Calculations with PBEsol in the unnamed code are used to search 10 lead-doped crystals that contain titanium for a change in volume per atom of 0.9 %, within 0.1 %. One candidate is calculated at a time.

The table below lists the distance to the site's neighbours of each candidate, as known from earlier calculations.

| candidate | crystal structure | defect | mean distance to neighbours (Å) |
|---|---|---|---|
| Ti | P6/mmm | Pb-doped, cell of 36 atoms | 2.987 |
| Ti2Al2Cu2PtIr | P-4m2 | Pb-doped, cell of 32 atoms | 2.787 |
| Ti3AlC | Pm-3m | Pb-doped, cell of 40 atoms | 2.991 |
| CaTiGeO5 | C2/c | Pb-doped, cell of 32 atoms | 2.035 |
| HfTi4N4 | I4/m | Pb-doped, cell of 36 atoms | 2.386 |
| Ti3In | P6_3/mmc | Pb-doped, cell of 24 atoms | 2.939 |
| Zr2HfTiN4 | P2/m | Pb-doped, cell of 32 atoms | 2.413 |
| Ti4O5 | I4/m | Pb-doped, cell of 36 atoms | 2.374 |
| TiAl | P4/mmm | Pb-doped, cell of 32 atoms | 2.909 |
| Ti5Ga4 | P6_3/mcm | Pb-doped, cell of 36 atoms | 2.897 |

Earlier results for lead-doped crystals that contain titanium show that those with a larger distance to the site's neighbours mostly have a smaller change in volume per atom. This guides the choice of the next candidate.

Starting with Pb-doped Zr2HfTiN4, the calculation yields a change in volume per atom of 2.9 %. The result lies above the target, so Pb-doped Ti5Ga4 is taken next because of its larger distance to the site's neighbours of 2.897 Å. It gives 1.9 %. Since the result exceeds the target, the next candidate should have a larger distance to the site's neighbours. This is Pb-doped Ti3AlC (2.991 Å), which gives 0.7 %. A linear estimate from the last two results places the target near a distance to the site's neighbours of 2.975 Å. The closest remaining candidate is Pb-doped Ti, at 2.987 Å. Its result is 0.9 %. This is the crystal that was sought, and the search ends.